For In2Ag4BrCl5 (P3m1), the band gap should reach 1.480 eV, within 0.007 eV. The biaxial strain in the (10-10) plane needed is found with PBE in GPAW 26.7.0. The choice is limited to -1, 0, +1 and +2 %, since runs are possible only there.

At +2 %, the first run gives 1.343 eV. Too low at the end of the range: the first run leaves only one side to search. Running 0 % next gives 1.464 eV. Since the last step fell short, the search moves on to −1 %, which gives 1.485 eV. The search therefore ends, since the result is within the tolerance. Interpolating between the runs gives about −0.76 % for exactly 1.480 eV.

The following table gives every run in the sequence in which it was carried out.

```
strain (%)  band gap (eV)
2                   1.343
0                   1.464
−1                  1.485
```